Which of 13 crystals of space group P4/nmm has a maximum zone-centre phonon frequency without LO shift of 218.7 cm⁻¹, within 20.0 cm⁻¹? The maximum zone-centre phonon frequency without LO shift is calculated with PBEsol in Quantum ESPRESSO 7.5 for one candidate at a time. Mean nearest-neighbour distance from earlier calculations, by candidate:

```
candidate  mean nearest-neighbour distance (Å)
KLiS                                    2.7201
LiAgSb2                                 2.9349
TiRu                                    2.5170
ZrSO                                    2.3560
YScN2                                   2.2360
YCuAs2                                  2.6502
NaAgO                                   2.3916
NaLaSO                                  2.5455
CoCu                                    2.4300
WMoO6                                   1.8132
GaAlN2                                  2.0327
HfSiSe                                  2.6669
CaZnSbF                                 2.5350
```

Among crystals of space group P4/nmm, a larger mean nearest-neighbour distance mostly goes with a lower maximum zone-centre phonon frequency without LO shift, according to earlier results. The search uses this.

Starting with YScN2, the calculation gives 611.9 cm⁻¹. Too high. Next is HfSiSe, with the larger mean nearest-neighbour distance of 2.6669 Å, giving 330.5 cm⁻¹. The last two results, joined by a straight line, place the target near a mean nearest-neighbour distance of 2.8381 Å. LiAgSb2, with 2.9349 Å, is closest of those left. Result: 228.3 cm⁻¹. With a target of 218.7 cm⁻¹, this crystal meets the criterion, and no further crystals are needed.